Using VASP 6.6.1 with MS2, we looked for the pressure at which BaSe (rock salt) attains a minimum direct gap of 2.36 eV, accepting results within 0.02 eV. Runs are available at 0, 2, 4 and 8 GPa and at no other settings.

Beginning at 0 GPa, we find 2.50 eV. Because the first run was already at a limit of the range and came out too high, the remaining choices all fall on one side. 2 GPa was next in line and produced 2.40 eV.

We are closer now but not there yet, so we went on to 4 GPa and found 2.30 eV. Between 2 GPa and 4 GPa, two neighbouring settings, the result passes through 2.36 eV, yet neither run is within the tolerance. We therefore report 2 GPa as the closest, at 2.40 eV, and note that linear interpolation gives about 2.8 GPa.